Aim: the biaxial strain in the (001) plane that brings the band gap of GaN (zinc blende) to 1.56 eV, within 0.01 eV. Method: PBE in the unnamed code. The set of settings I can compute is fixed to -0.75, 0, +0.75 and +1.5 %, and no other setting can be checked.

The first run, at 0 %, gives 1.54 eV.

With the value below the target and only one run done, I probe at -0.75 %. The result is 1.56 eV. The run at -0.75 %, with 1.56 eV, meets the target of 1.56 eV. The search is finished after two runs.